The aim is to find the biaxial strain in the (10-10) plane that brings the in-plane stress of Si5SnC6 (P3m1) to −5.9 GPa, to within 0.8 GPa. Each run is a calculation with PBEsol in VASP. Calculations are available only at -1.5, -0.75, +0.75 and +1.5 %.

At −1.5 %, the first calculation gives −7.8 GPa. The value found up to this point is too low. More stretching needs more tensile stress, so the search moves to −0.75 %, where the result is −3.8 GPa. The search ends without a match. Between −1.5 % and −0.75 %, two adjacent settings, the result crosses the target of −5.9 GPa, although neither comes within the tolerance. Of the two, −1.5 % comes closest with −7.8 GPa. Interpolating linearly gives a setting of about −1.14 %.